## How I found the strain along [100] under uniaxial stress for a chosen density in CoNi2Ru (Cc)

Here the goal is a density of 9.976 g/cm³ for CoNi2Ru (Cc), to within 0.008 g/cm³, by adjusting the strain along [100] under uniaxial stress. I did the calculations with SevenNet-l3i5 in SevenNet 0.13.0. For this I'm restricted to runs at -2.4, -1.2, 0, +1.2 and +2.4 %.

I started at +1.2 % and got 9.931 g/cm³.

So far the value is too low. We know that stretching a crystal usually lowers its density, so the next setting I tried was -1.2 %. It gave 10.017 g/cm³.

Linearly, the last two runs point to about -0.1 %. I used 0 %, the nearest available setting, which comes out at 9.973 g/cm³.

That falls inside the tolerance, and the search took three runs in total.